## The maximum gap near the Fermi level of point defects in crystals that contain beryllium: a screening for a specified value

Among 9 point defects in crystals that contain beryllium, a crystal with a maximum gap near the Fermi level of 5.36 eV, within 0.20 eV, is sought. Candidates are calculated one after another with r2SCAN, using the unnamed code.

Earlier calculations provide the distance to the site's neighbours for every candidate. These values are given in the following table.

```
candidate	crystal structure	defect	mean distance to neighbours (Å)
BeS	zinc blende	6.25% As	2.201
ZnBeTe2	I-42d	Ga-doped, cell of 32 atoms	2.765
BeCdGe2P4	I-4	Ga-doped, cell of 40 atoms	2.375
BeCdGe2As4	I-4	Al-doped, cell of 40 atoms	2.469
BeCd3Se2S2	Cmm2	Ga-doped, cell of 32 atoms	2.428
KBe2BO3F2	R32	Cl-doped, cell of 36 atoms	2.087
BeCdSn2As4	I-42m	Li-doped, cell of 40 atoms	2.432
BeO	wurtzite	4.17% P	1.987
MgBe3O4	I-42m	Ga-doped, cell of 64 atoms	1.981
```

The choice of the next candidate is guided by earlier results for point defects in crystals that contain beryllium, in which a larger distance to the site's neighbours is mostly accompanied by a smaller maximum gap near the Fermi level.

The search starts with Cl-doped KBe2BO3F2, for which the calculation gives 3.33 eV. This is below the target, so a crystal with a smaller distance to the site's neighbours is taken next. The choice is Ga-doped MgBe3O4, whose distance to the site's neighbours is 1.981 Å, and it gives 5.17 eV. The result matches the target of 5.36 eV within the tolerance, so this crystal is the one sought, found after two runs.